The question here is which biaxial strain in the (0001) plane gives SnS2 (CdI2 type) a Poisson's ratio of 0.2380, within 0.0006. We calculate the Poisson's ratio with PBE+D3(BJ), using Quantum ESPRESSO. Only the settings -1, -0.5, 0, +0.5 and +1 % are open to us for calculations.

The search starts at +1 %, where the result is 0.2303. I start at one end of the range, and the result falls short. This leaves settings on one side only. With +0.5 %, the value becomes 0.2323.

We fit a straight line to the last two runs and find the target at roughly -0.92 %. Running at -1 %, the nearest available setting, gives 0.2421. A linear estimate from the last two points puts the target at about -0.37 %. The closest setting available is -0.5 %, and it yields 0.2381. The search stops here, with four runs in total, because this value matches 0.2380 closely enough.

Here are all the runs described above, listed from first to last:

| strain (%) | Poisson's ratio |
|---|---|
| 1 | 0.2303 |
| 0.5 | 0.2323 |
| -1 | 0.2421 |
| -0.5 | 0.2381 |